# Finding the biaxial strain in the (0001) plane that gives Ti2PBr (P-6m2) its target volume per atom

We want the biaxial strain in the (0001) plane at which the volume per atom of Ti2PBr (P-6m2) comes to 17.430 Å³, give or take 0.040 Å³. Calculations with PBE in CP2K 2026.2 should tell us. We can run the calculations at -1, 0, +1 and +2 % and at no other settings.

First up is 0 %, giving 17.177 Å³.

So far the result is too low. We know that stretching a crystal usually gives it more volume, so that points to +1 % as the next setting. It gives 17.426 Å³. That is inside the tolerance, so the search stops here after two runs.